# Searching point defects in crystals that contain indium for a crystal of given maximum gap near the Fermi level

Out of 16 point defects in crystals that contain indium, which has a maximum gap near the Fermi level of 3.3 eV, within 0.1 eV? I computed candidates one after another with PBEsol in VASP. Previous calculations provide the distance to the site's neighbours for each candidate, listed below.

```
candidate   crystal structure                                                               defect  mean distance to neighbours (Å)
AlInAs2                 P-4m2                                           Se-doped, cell of 32 atoms                            2.647
GaInAsP                 P-4m2  Cd-doped, +1.5% biaxial strain in the (001) plane, cell of 32 atoms                            2.568
ScInN2                   R-3m                                            S-doped, cell of 28 atoms                            2.505
Al5InP6                  P3m1                                                              16.7% C                            2.152
ScGaInN3                 P3m1                                           Al-doped, cell of 24 atoms                            2.129
InAlSb2                   R3m                                           Si-doped, cell of 28 atoms                            2.502
Sc3InN4                  C2/m                                                             8.33% Zr                            2.224
Al3InO6                    R3                                           Ce-doped, cell of 40 atoms                            2.249
GaIn4P5                  Imm2                                                               10% Se                            2.710
Al5InAs3P3                 Cm                                                             11.1% Si                            2.446
KInTe2                 I4/mcm                                           Pb-doped, cell of 32 atoms                            3.001
GaIn3AsP3                Pmm2                                                             16.7% Cd                            2.542
GaIn2P3                  P3m1                                           Mg-doped, cell of 24 atoms                            2.490
ScAlGaInO6                 R3                                           Mg-doped, cell of 40 atoms                            2.143
Sc2Al2InN5               C2/m                                            S-doped, cell of 30 atoms                            2.422
Al2InN3                  P3m1                                           Se-doped, cell of 36 atoms                            2.467
```

For point defects in crystals that contain indium, previous calculations show distance to the site's neighbours and maximum gap near the Fermi level mostly moving in opposite directions: a larger distance to the site's neighbours, a smaller maximum gap near the Fermi level. The choice follows from that.

Starting with Sc3InN4 with 8.33% Zr: 0.6 eV.

Too low. A smaller distance to the site's neighbours should help, so the next candidate is Mg-doped ScAlGaInO6, with a distance to the site's neighbours of 2.143 Å. It gives 3.4 eV.

This crystal fits, so the search stops.